To find the share of Ni replaced by Co at which NiSi2 (fluorite) has a shear modulus of 79.9 GPa within 2.0 GPa, runs at several settings are calculated with PET-OMat-S in UPET 0.3.1. Calculations are available only at 0, 25, 50, 75 and 100 %.

The search begins at 25 %, which gives 46.0 GPa. Too low so far. A second run at 75 % is needed to see which way to go, and it gives 59.8 GPa. Going further in the same direction, the next run is at 100 %, which gives 80.1 GPa. That is close enough to the target of 79.9 GPa, and the search stops here.